**Screening crystals that contain sulfur for a given formation energy**

To find which of 10 crystals that contain sulfur has a formation energy of -0.77 eV/atom within 0.02 eV/atom, we run PET-MAD-S 1.6 calculations in UPET, one candidate at a time. Each candidate's mean atomic mass is known in advance, as the following table shows.

| candidate | structure | mean atomic mass (u) |
|---|---|---|
| Mg3Se2S | Imm2 | 43.8 |
| LiSbS2 | I4_1/amd | 48.2 |
| HfW2SnS8 | C2/m | 76.8 |
| Pb5Te2Se2S | Imm2 | 148.1 |
| ZnCdSeS | Pmm2 | 72.2 |
| Zn5Cd5Se8S2 | Cm | 79.2 |
| Ag3SI | R3 | 96.5 |
| TiSn3TeS7 | R3m | 63.0 |
| MgZn3SeS3 | Pm | 49.4 |
| ZnCd2SeS2 | Imm2 | 72.2 |

Among crystals that contain sulfur, earlier results indicate that the mean atomic mass and the formation energy tend to rise together. This is used to guide the choice.

We begin with Pb5Te2Se2S, whose formation energy comes out as -0.59 eV/atom. The last result is too high, which points to a crystal with a lower mean atomic mass. For Ag3SI, with 96.5 u, we get -0.23 eV/atom. Here the trend fails: Ag3SI lands further from the target, so factors other than the mean atomic mass must play a part. The search goes on. With the result above the target, we try LiSbS2, whose mean atomic mass of 48.2 u is lower. Its result is -0.77 eV/atom. It therefore matches the target of -0.77 eV/atom, and the search is complete.